Task: find the biaxial strain in the (001) plane at which CsCu2Cl3 (Cmcm) has a mean nearest-neighbour distance of 2.530 Å, within 0.001 Å. The runs use r2SCAN in VASP. We can run the calculation at 0, +1.5, +3 and +4.5 % only.

Start at 0 %. The result is 2.509 Å. So far the value is too low. Since stretching a crystal usually moves its atoms apart, we move to +3 %. The result is 2.522 Å. The last two runs give a straight line. It reaches the target at about +4.8 %. We run at +4.5 %, the nearest setting, and get 2.530 Å. That is close enough. The search took three runs.